## On the biaxial strain in the (0001) plane required for a given band gap of RbBe2BO3F2 (R32)

The question considered here is which biaxial strain in the (0001) plane gives RbBe2BO3F2 (R32) a band gap of 6.03 eV, to within 0.01 eV. It is answered with PBEsol calculations carried out in Quantum ESPRESSO. The set of settings at which calculations were possible is limited to -3.6, -2.4, -1.2 and 0 %.

The first calculation, at 0 %, gives 6.08 eV.

A value that is too high at an extreme setting leaves only one direction open. Accordingly, -1.2 % was examined next, and it gave 6.03 eV. The result is therefore within the tolerance, and the search concludes.